Using Quantum ESPRESSO 7.5 and PBEsol, the mean nearest-neighbour distance of 14 crystals that contain mercury is calculated candidate by candidate until one reaches 2.026 Å within 0.020 Å. We start from the mean atomic mass, which is known for all candidates:

<table>
<tr><th>candidate</th><th>mean atomic mass (u)</th></tr>
<tr><td>Cd4HgTe3Se2 (R3m)</td><td>119.1</td></tr>
<tr><td>TiCu2HgS4 (I-42m)</td><td>63.0</td></tr>
<tr><td>Na4HgP2 (R-3m)</td><td>50.6</td></tr>
<tr><td>HgPbTeSe (Pmm2)</td><td>153.6</td></tr>
<tr><td>ZnHgPbSe3 (P3m1)</td><td>118.3</td></tr>
<tr><td>CdHg5S6 (P31m)</td><td>109.0</td></tr>
<tr><td>CdHgTeSe (R3m)</td><td>129.9</td></tr>
<tr><td>Au2HgN (P4/mmm)</td><td>152.1</td></tr>
<tr><td>ZnCd2HgS4 (P3m1)</td><td>77.4</td></tr>
<tr><td>Zn2CdHgS4 (R3m)</td><td>71.5</td></tr>
<tr><td>HgAl2Se4 (I-4)</td><td>81.5</td></tr>
<tr><td>Hg5SeS4 (R3m)</td><td>121.0</td></tr>
<tr><td>ZrHg3 (Cu3Au type)</td><td>173.2</td></tr>
<tr><td>Mg3HgF8 (C2/m)</td><td>35.5</td></tr>
</table>

Here we rely on earlier results for crystals that contain mercury, in which a higher mean atomic mass mostly goes together with a larger mean nearest-neighbour distance. A first calculation on Cd4HgTe3Se2 returns 2.713 Å. Too high, then. Next is Mg3HgF8, whose mean atomic mass of 35.5 u is lower, and it yields 2.013 Å. With this crystal the search ends after two runs.